Question: which of 14 crystals of space group P4_2/mnm has a density of 5.811 g/cm³, within 0.300 g/cm³? The density is calculated for one candidate at a time with r2SCAN in VASP 6.6.1.

Already available for all candidates is the mean atomic mass, shown below.

```
candidate  mean atomic mass (u)
Ta2ZnO6                    58.1
AsO2                       35.6
V2MoS6                     43.4
RuO2                       44.4
CaC2                       21.4
MgSb2O6                    40.4
Ga3Ir                     100.3
Nb2WO6                     51.7
ZnBi2O6                    64.4
TiO2                       26.6
MgO                        20.2
CdS                        72.2
Ta2PdO6                    62.7
Ga3Os                      99.8
```

Guided by earlier results for crystals of space group P4_2/mnm, where a higher mean atomic mass mostly came with a higher density, the search picks candidates accordingly.

Run 1: MgO, with 2.722 g/cm³. Too low. Moving to a higher mean atomic mass, the next candidate is Nb2WO6 (51.7 u), which gives 7.437 g/cm³. The next choice follows a straight line through the last two results, which reaches the target at a mean atomic mass near 40.8 u. Nearest remaining is MgSb2O6 (40.4 u), with 5.998 g/cm³. At 5.998 g/cm³, MgSb2O6 satisfies the target in three runs.